The task is set for KF (rock salt). At which uniaxial strain along z does its volume per atom come to 18.73 Å³, within 0.02 Å³? Calculations with PBEsol in the unnamed plane-wave code are used to answer this. No settings other than -3, -2.5, -2, -1.5, -1, -0.5, 0, +0.5, +1, +1.5, +2, +2.5 and +3 % can be used for the runs.

The starting point is +2.5 %. There, 19.15 Å³ is found.

The present value is too high. The side to search is set by a known relation: stretching a crystal usually gives it more volume. Accordingly +1 % is used. It yields 18.87 Å³.

The last change helped, but not enough. So the search goes further, to 0 %. There, 18.68 Å³ is found.

The target lies between the results at 0 % and +1 %. So +0.5 % is tried next, between them. It gives 18.77 Å³.

The target of 18.73 Å³ is bracketed by 0 % and +0.5 %. These settings are neighbours, so nothing lies between them. Neither result is within the tolerance. +0.5 % gives the closest value, 18.77 Å³. The estimate from a straight line between the two is about +0.28 %.

The runs are collected in the table below. They are given in the order in which they were carried out.

<table>
<tr><th>strain (%)</th><th>volume per atom (Å³)</th></tr>
<tr><td>2.5</td><td>19.15</td></tr>
<tr><td>1</td><td>18.87</td></tr>
<tr><td>0</td><td>18.68</td></tr>
<tr><td>0.5</td><td>18.77</td></tr>
</table>